**Finding the share of Ga replaced by In at which GaAs (zinc blende) reaches a wanted band gap**

We look for the share of Ga replaced by In at which GaAs (zinc blende) has a band gap of 0.453 eV (to within 0.030 eV), using HSE03 in VASP 6.6.1. The crystal structures were relaxed beforehand with PBE. Runs can be performed at 0, 25, 50 and 75 %, but not at any intermediate setting.

Starting at 50 %, we obtain 0.248 eV. This is too low, and one run does not show which way to go, so we try 75 %, which gives 0.166 eV. The last step went the wrong way, so we try 25 %, on the other side, which gives 0.471 eV. This is within the tolerance, so the search ends here after three runs.